Using the unnamed code at the r2SCAN+rVV10 level, I search for the biaxial strain in the (0001) plane that brings the band gap of HfSeS (P-3m1) to 0.6 eV, with a tolerance of 0.1 eV. For this question I was limited to -1.5, 0, +1.5 and +3 %.

My first run, at -1.5 %, gives 0.3 eV.

I began at an extreme of the setting range and obtained a value below the target. That left settings on one side only, and I continued with 0 %, which yielded 0.6 eV.

The result agrees with 0.6 eV within the tolerance, which concluded the search. In total I made two runs.